The aim here is to find the pressure at which Ba3Sn2Te7 (I4/mmm) has a lattice parameter c of 27.7286 Å, to within 0.0100 Å. The runs were done with PBEsol in the unnamed code. Bear in mind that we can only look at 0, 0.5, 1 and 2 GPa, since those are the settings for which runs can be done here.

The first run, at 0 GPa, gives 27.9718 Å. The value so far is too high. Since pressure usually shortens the lattice parameters, the next setting to try is 0.5 GPa, which gives 27.8902 Å.

The direction was right, but the step fell short. The next run, at 1 GPa, gives 27.8281 Å. A straight-line estimate through the last two runs lands at about 1.80 GPa. Since 2 GPa is the nearest available setting, that was run next, giving 27.7304 Å. This is within the tolerance of the target, so the search stops here after four runs.